# Biaxial strain in the (100) plane as a control parameter for the volume per atom of MnCo4Ni3 (P-4m2)

This section determines the biaxial strain in the (100) plane at which the volume per atom of MnCo4Ni3 (P-4m2) equals 10.310 Å³ to within 0.030 Å³, using PBEsol calculations in VASP 6.6.1. The available runs are restricted to -3, -1.5, 0, +1.5 and +3 %, and no intermediate settings can be computed.

A first calculation at 0 % gives 10.605 Å³.
The current value is too high. It is known that stretching a crystal usually gives it more volume. The search therefore moves to -3 %, which yields 10.303 Å³.
This value meets the target of 10.310 Å³ within the tolerance, and no further run is needed.
Interpolation between the runs places the setting for exactly 10.310 Å³ at about -2.93 %.